Calculations at the PBEsol level with VASP were used to find the biaxial strain in the (111) plane for which the static permittivity of MgS (rock salt) equals 15.47 to within 0.10. The available settings are restricted to 0, +0.75, +1.5 and +2.25 %.

A first run at 0 % gave 14.57.

The first run was performed at an end of the range of settings and fell short of the target. The remaining candidates therefore lay on one side only, and the calculation was repeated with +1.5 %, giving 15.79.

The runs at 0 % and +1.5 % lie on either side of the target. An intermediate setting, +0.75 %, was therefore used, and 15.14 was obtained.

The target of 15.47 falls between the results obtained with +0.75 % and +1.5 %, which are neighbouring settings, yet neither result lies within the tolerance. The nearer value, 15.79, corresponds to +1.5 %. An estimate of approximately +1.13 % is obtained by linear interpolation.